At what biaxial strain in the (001) plane does the in-plane stress of TiFe2Sn (Heusler) come to 3.732 GPa, within 0.400 GPa? This is settled by calculations with PBE in VASP. No settings other than -1, -0.5, +0.5 and +1 % were accessible to the calculations.

The first run, at +0.5 %, gives 1.797 GPa. It is known that more stretching needs more tensile stress. As the current value is too low, the next run uses +1 % and gives 3.549 GPa. With this value inside the tolerance, no further runs are needed.